Using MACE-MPA-0+D3(BJ) in MACE, I look for the biaxial strain in its plane at which the film height of PtO2 (single layer) equals 1.873 Å, within 0.006 Å. For this exercise, runs are possible at -1.6, -0.8, 0, +0.8 and +1.6 % only.

Starting at 0 %, I obtain 1.922 Å. Since the result is too high and one run shows no direction, I add a run at -1.6 %. It gives 1.987 Å. Wrong direction. I therefore try +1.6 % on the opposite side, which gives 1.859 Å. 0 % and +1.6 % enclose the target, so +0.8 % comes next. It gives 1.890 Å. I have to stop without a setting that fits. +0.8 % and +1.6 % sit next to each other and bracket 1.873 Å, but each result is outside the tolerance. Of the two, +1.6 % comes closest at 1.859 Å. On a straight line between them, the target would be met at about +1.24 %.